Which of 11 crystals that contain hydrogen has a density of 1.26 g/cm³? A deviation of up to 0.05 g/cm³ is accepted. The density is computed with HSE06+D3 in VASP, for one crystal after another.

The mean atomic mass of every candidate is already known and is listed below.

```
candidate        mean atomic mass (u)
PH2C8SF3 (P-1)                     15
HgH6C2 (P2_1/c)                    26
H4C5 (P2_1/c)                       7
H4C8N (P-1)                         9
CdH6C2 (P2_1/c)                    16
H4SeCN2 (Pnma)                     15
SiH3F (P2_1/c)                     10
HC2 (P2_1/c)                        8
H6C8O (P2_1)                        8
ZnH6C2 (P2_1/c)                    11
H2C7S6 (P-1)                       19
```

Earlier results cover crystals that contain hydrogen. They show that a higher mean atomic mass mostly comes with a higher density. The workflow uses this to pick candidates.

1. CdH6C2 is calculated first. It gives 2.42 g/cm³.
2. The target is lower than this result. The next choice is H4C5, whose mean atomic mass is lower, at 7 u. It gives 1.24 g/cm³.

This crystal meets the tolerance. The search among candidates is complete.